Zr3N (R-3c): setting the maximum zone-centre phonon frequency without LO shift by biaxial strain in the (0001) plane

Using the unnamed code with PBEsol, we look for the biaxial strain in the (0001) plane at which the maximum zone-centre phonon frequency without LO shift of Zr3N (R-3c) comes to 528.51 cm⁻¹, to within 0.60 cm⁻¹. At settings other than -2.25, -1.5, -0.75 and 0 %, no runs can be done.

The search begins at 0 %, with a result of 516.57 cm⁻¹.

A first run at the outermost setting fell short, giving a value that was too low. Settings on the opposite side are all that remain. At −1.5 %, the result is 524.95 cm⁻¹.

From the last two results, a straight line suggests roughly −2.14 %. The nearest choice is −2.25 %, which gives 528.49 cm⁻¹.

This falls within the tolerance, so the search for 528.51 cm⁻¹ ends with three runs.